## Effect of pressure on the band gap of Ta2VSbO10 (Pm)

Sought here is the pressure at which Ta2VSbO10 (Pm) attains a band gap of 1.04 eV, within 0.01 eV, as calculated with LDA in GPAW. Calculations can only be run at 0, 5, 10 and 20 GPa.

The search begins at 0 GPa, which gives 0.84 eV. Because the opening run already used the outermost setting and came out too low, the search could move in one direction only. The next run used 5 GPa, with the result 0.87 eV.

Right direction, not far enough. Going further, to 20 GPa, gives 1.04 eV. With 1.04 eV at 20 GPa, the target of 1.04 eV is met after three runs.